We sought the crystal among 11 films that contain lead whose ionisation energy is 6.365 eV, within 0.080 eV. The ionisation energy was calculated for one candidate at a time with LAK in VASP 6.6.1. The crystal structures had been relaxed beforehand with a different method, r2SCAN.

For each candidate, the band gap has been calculated previously. The values are collected below.

```
candidate        crystal structure    film  band gap (eV)
Cd4PbS5(010)                  C2/m   7.8 Å           1.30
PbHBrO(100)                   Pnma   7.3 Å           3.37
Pb2TeS(11-20)                 R-3m   8.9 Å           1.50
SnPbTe2(110)                P4/mmm  12.7 Å           0.73
PbF2(010)                     Pnma   9.6 Å           4.75
PbSbS2Br(100)                 C2/m  20.5 Å           1.08
PbS(001)                 rock salt   5.9 Å           2.21
Sn4PbTe4Se(100)             I4/mmm   8.8 Å           0.63
Pb3Se2S(11-20)               P-3m1   8.5 Å           1.58
PbSO3(010)                  P2_1/m   5.4 Å           3.74
Pb3TeSe2(001)                 Immm  13.2 Å           1.32
```

Earlier results for films that contain lead show that those with a larger band gap mostly have a higher ionisation energy. This trend guides the choice of candidates.

1. SnPbTe2(110) was calculated first and gave an ionisation energy of 4.088 eV.
2. The last result fell short of the target. We therefore moved to a larger band gap and calculated PbF2(010) (4.75 eV), obtaining 6.335 eV.

It is therefore the crystal that was looked for. The search required two runs.